We search 8 crystals of space group Pmn2_1 for a crystal whose density of states near the Fermi level is 0.26 states/eV per atom to within 0.01 states/eV per atom. Each candidate is calculated separately with r2SCAN, using Quantum ESPRESSO 7.5. Before these calculations, all structures were relaxed with a different method, PBEsol.

The table gives the known mean atomic mass of every candidate.

```
candidate  mean atomic mass (u)
HfNiSi2                    73.3
NiPdSi2                    55.3
CoAgSi2                    55.7
CoNiSi2                    43.4
MnCoB2                     33.9
VMnP2                      42.0
NiPtSi2                    77.5
ScTaB2                     61.9
```

For crystals of space group Pmn2_1, earlier results suggest that the density of states near the Fermi level is mostly lower where the mean atomic mass is higher. We use this as a guide.

The first candidate is MnCoB2, and its density of states near the Fermi level comes out as 0.34 states/eV per atom.

Since the result is above the target, the next candidate should have a higher mean atomic mass. We choose CoNiSi2 (43.4 u), which gives 0.31 states/eV per atom.

A linear estimate from the last two results places the target near a mean atomic mass of 59.2 u. The nearest remaining candidate is ScTaB2 (61.9 u), which yields 0.48 states/eV per atom.

The result for ScTaB2 moved away from the target, against the rule of thumb, so the mean atomic mass is not the only factor. We continue the search. Because the last result is too high, the next choice is NiPtSi2, a crystal with a higher mean atomic mass (77.5 u). It gives 0.26 states/eV per atom.

With this result inside the tolerance, the search stops here, after four runs.